Lattice parameter c of TaVS5 (I4mm) as a function of pressure

The question considered here is at which pressure the lattice parameter c of TaVS5 (I4mm) reaches 10.1020 Å, to within 0.0400 Å. It is answered by calculations with LDA in SIESTA. The available settings are restricted to 0, 1, 2 and 3 GPa, and no intermediate values can be computed.

The first run, at 0 GPa, gives 10.8963 Å.

At this stage the result is too high. It is known that pressure usually shortens the lattice parameters, and the search therefore moves to 2 GPa, where the value is 10.4745 Å.

Drawing a straight line through the two most recent results, one expects the target at roughly 3.8 GPa. At 3 GPa, the nearest setting to this, the value is 10.1131 Å.

The deviation from the target is within the tolerance, and the search ends here.

The following table gives all runs in the order in which they were made.

\begin{tabular}{lr}
\hline
pressure (GPa) & c (Å) \\
\hline
0 & 10.8963 \\
2 & 10.4745 \\
3 & 10.1131 \\
\hline
\end{tabular}